This section searches 16 crystals of space group P6_3/mmc for one with a mean nearest-neighbour distance of 2.398 Å. A deviation of 0.050 Å is allowed. Each candidate is calculated separately with r2SCAN in the unnamed plane-wave code.

The following table gives the mean atomic mass of each candidate, which is already known.

<table>
<tr><th>candidate</th><th>mean atomic mass (u)</th></tr>
<tr><td>LuAl3</td><td>64.0</td></tr>
<tr><td>ZnWN2</td><td>69.3</td></tr>
<tr><td>Ti3AlN2</td><td>33.1</td></tr>
<tr><td>LiAgGe</td><td>62.5</td></tr>
<tr><td>Ba3BiN</td><td>127.0</td></tr>
<tr><td>ZrPt3</td><td>169.1</td></tr>
<tr><td>Zr2Al3C4</td><td>34.6</td></tr>
<tr><td>BaZnSi</td><td>76.9</td></tr>
<tr><td>V2AlC</td><td>35.2</td></tr>
<tr><td>Al11InO17</td><td>23.6</td></tr>
<tr><td>ZnPb3</td><td>171.7</td></tr>
<tr><td>Ti3Sb</td><td>66.3</td></tr>
<tr><td>Co3Si</td><td>51.2</td></tr>
<tr><td>Ti3GaN2</td><td>40.2</td></tr>
<tr><td>Ti3InN2</td><td>47.7</td></tr>
<tr><td>MgSn3</td><td>95.1</td></tr>
</table>

We use a trend to guide the search. For crystals of space group P6_3/mmc, earlier results link a higher mean atomic mass to a larger mean nearest-neighbour distance in most cases.

I started with Zr2Al3C4. The calculation gives 2.109 Å. The last result is below the target. So I looked for a higher mean atomic mass. LuAl3 has a mean atomic mass of 64.0 u and gives 2.812 Å. A straight line through the last two results puts the target at a mean atomic mass of about 46.7 u. Of the remaining candidates, Ti3InN2 comes nearest, with 47.7 u. It gives 2.230 Å. A linear estimate from the last two results gives a mean atomic mass of about 52.4 u. The closest remaining candidate is Co3Si, at 51.2 u. Its result is 2.411 Å. This crystal meets the target. No further candidates need to be checked.